We seek the pressure at which HgTe (P3_221) has a lattice parameter c of 10.507 Å, to within 0.007 Å. The answer comes from MACE-MPA-0 calculations run in MACE. No settings other than 0, 0.5, 1 and 2 GPa can be run.

The initial run is made at 0 GPa and gives 10.590 Å.
The value so far is too high. It is known that pressure usually shortens the lattice parameters. The next run therefore uses 1 GPa, which gives 10.505 Å.
The target of 10.507 Å is thus met within the tolerance. The search ends after two runs.
By interpolating between the runs, a value of precisely 10.507 Å is expected near 0.976 GPa.